YScAl2O6 (P-3m1): the biaxial strain in the (10-10) plane is sought at which the in-plane stress equals 5.489 GPa within 0.600 GPa. Runs use CHGNet 0.3.0 in the chgnet package. The available settings are limited to -2.4, -1.2, +1.2 and +2.4 %.

First run, at +1.2 %: 2.662 GPa. Current result: too low. Because more stretching needs more tensile stress, the search moves to +2.4 %. Result: 5.361 GPa. The result lies within tolerance. Total: two runs.